Finding the strain along [001] under uniaxial stress that gives Fe9CoPdPt (Pm) the right uniaxial stress

The question is which strain along [001] under uniaxial stress gives Fe9CoPdPt (Pm) a uniaxial stress of -3.33 GPa, within a tolerance of 0.30 GPa. Each step is a calculation with EAM, carried out in LAMMPS. Because runs can only be performed at -1.6, -0.8, +0.8 and +1.6 %, the question comes down to choosing among these settings.

A first calculation at +0.8 % yields 1.59 GPa. It is known that more stretching needs more tensile stress. Since the value found so far is too high, the search shifts accordingly to -0.8 %, where the result is -1.66 GPa.

On a linear estimate, the target lies at about -1.62 %. The nearest setting that can be used is -1.6 %, and it gives -3.42 GPa. That is within the tolerance, so the search ends there, after three runs.